Determination of the biaxial strain in the (001) plane that yields a prescribed density in NiPdSiGe (Pmn2_1)

A sequence of runs with TPSS in VASP is carried out to identify the biaxial strain in the (001) plane at which the density of NiPdSiGe (Pmn2_1) equals 7.633 g/cm³ within 0.010 g/cm³. The settings considered here are restricted to 0, +1.5, +3 and +4.5 %.

Starting at +1.5 %, the calculation gives 7.730 g/cm³. It is known that stretching a crystal usually lowers its density. With the current value too high, the calculation was therefore repeated at +3 %, which yielded 7.636 g/cm³. The target is thus reached within the tolerance, and the search was completed after two runs.